The task is to find the pressure at which the width of the top valence band of BaTiO3 (P4mm) reaches 1.16 eV, to within 0.02 eV. Calculations with PBE in the unnamed code are used to answer it. Runs are limited to -1, 0, 0.3, 0.7, 1.5, 3, 5 and 7.5 GPa, and no intermediate settings are available.

A first calculation at 0.7 GPa yields 1.35 eV. Too high, and the direction is not yet known, so a second point was taken at 7.5 GPa, giving 1.09 eV. A straight line through the last two runs reaches the target at about 5.67 GPa. The nearest available setting is 5 GPa, which gives 1.16 eV. That is close enough to the target, and the search stops at this point.